It is to be found which of 10 crystals that contain lead reaches a volume per atom of 32.1 Å³ to within 0.6 Å³. For this, rev-vdW-DF2 calculations in Quantum ESPRESSO 7.5 are run on one candidate at a time. Each candidate is listed below with its mean atomic mass, which was known beforehand.

```
candidate,structure,mean atomic mass (u)
HgPbSb2Te5,P3m1,143
GePb4C3,Pmm2,117
PbSe,CsCl type,143
BaPbF4,P4/nmm,70
GePbPBr,Pmn2_1,98
PbTiO3,P4mm,61
SnPbBr4,C2/m,108
PbCl2,Cmce,93
SnPbPF,Amm2,94
Pb2TeO,P-4m2,139
```

Earlier results for crystals that contain lead show that those with a higher mean atomic mass mostly have a larger volume per atom. This trend is used to guide the choice of candidates.

A first calculation was made for Pb2TeO, giving 26.6 Å³.

The value is too low. The search moves to a higher mean atomic mass. For HgPbSb2Te5, with 143 u, the result is 32.0 Å³.

This crystal is therefore taken to be the one sought, and the search is concluded after two runs.